We search among 12 crystals that contain copper for one with a density of 6.2 g/cm³ within 0.2 g/cm³, computing one candidate after the other with PBE in VASP. The mean atomic mass is known beforehand for every candidate, as the table shows.

```
candidate,structure,mean atomic mass (u)
NiCu3Ag2Sn2,Pm,87.81
Ni5Cu,Cm,59.50
YCoCuP2,I-4m2,54.67
TiTaCu2,Pmmm,88.98
NaCu4S2O2,P3m1,41.48
Cu2Au4Pd3Sb3,P3m1,133.29
Sr2TlCuO5,P4/mmm,58.13
NbAlNiCu,P4mm,60.53
Cu3Pd,P4/mmm,74.26
CuAuO,Cmme,92.17
Al8Cu2PtIr,P422,60.85
SrCu2As2,Fmmm,72.91
```

Among crystals that contain copper, a higher mean atomic mass mostly goes with a higher density, according to earlier results. This guides our choice of candidates.

We start with NiCu3Ag2Sn2, which gives 9.1 g/cm³. That is too high, so we take a crystal with a lower mean atomic mass: Sr2TlCuO5, with 58.13 u. It gives 6.8 g/cm³. A straight line through the last two results places the target at a mean atomic mass of about 50.39 u. Among the remaining candidates, YCoCuP2 comes nearest, with 54.67 u, and gives 6.3 g/cm³. This meets the target 6.2 g/cm³, so this crystal is the one we look for. The search ends after three runs.